### Selecting among crystals that contain oxygen by band gap

Calculations with PBE in VASP are used to search 14 crystals that contain oxygen for one with a band gap of 3.161 eV, within 0.100 eV. Only one candidate is calculated at a time.

The following values of the formation energy are available from earlier calculations.

| candidate | formation energy (eV/atom) |
|---|---|
| BaNaSnBiO6 (F-43m) | -1.58 |
| PbTiO3 (R32) | -2.18 |
| Mn3Co2O5 (R-3m) | -1.01 |
| TiMn2BiO6 (R3) | -1.87 |
| Sr2CaO3 (P-3m1) | -2.79 |
| La2LuScO6 (P3m1) | -3.37 |
| CaIrO3 (Cmcm) | -1.69 |
| ZnPbO2 (P3_121) | -1.14 |
| RbLaZr2O6 (Amm2) | -3.20 |
| Sr2HfPbO6 (P4/m) | -2.53 |
| Sr2ZrSnO6 (P4/mcc) | -2.77 |
| SrNbAsO6 (P312) | -2.29 |
| Rb6AlInO6 (Cm) | -1.63 |
| WSO6 (P4/mmm) | -0.90 |

For crystals that contain oxygen, earlier results indicate that the band gap is mostly smaller where the formation energy is higher. This trend is used in choosing the next candidate.

A first calculation is made for Sr2CaO3, giving 3.326 eV. Since the result exceeds the target, the next candidate should have a higher formation energy. Sr2ZrSnO6 is chosen (-2.77 eV/atom), and 3.154 eV is obtained. Since the target of 3.161 eV is met within the tolerance, this crystal is taken as the answer.